Target: a mean nearest-neighbour distance of 2.144 Å for SrGaGeH (P3m1), with a tolerance of 0.001 Å. We vary the biaxial strain in the (0001) plane and calculate each case with WC in GPAW. The settings we can actually compute are 0, +0.5, +1 and +1.5 %, and no others.

Run one, at 0 %: 2.134 Å. We are too low at the moment. We know that stretching a crystal usually moves its atoms apart. That points to +1 %, which gives 2.144 Å. The result matches 2.144 Å within the tolerance, which ends the search after two runs.